# Which biaxial strain in the (001) plane yields the wanted density for ZrTiWSi6 (P2)

At what biaxial strain in the (001) plane does ZrTiWSi6 (P2) have a density of 6.460 g/cm³, within 0.010 g/cm³? PBEsol runs in VASP 6.6.1 are used to find out. The available settings are -1.5, -0.75, 0, +0.75 and +1.5 %, and nothing in between can be run.

The first run, at 0 %, gives 6.304 g/cm³. So far the result is too low, and stretching a crystal usually lowers its density. That points to -0.75 %, which gives 6.379 g/cm³.

The last two results, joined by a straight line, point to about -1.56 %. At -1.5 %, the closest setting, the value is 6.455 g/cm³. Here the search ends, since the result is within the tolerance.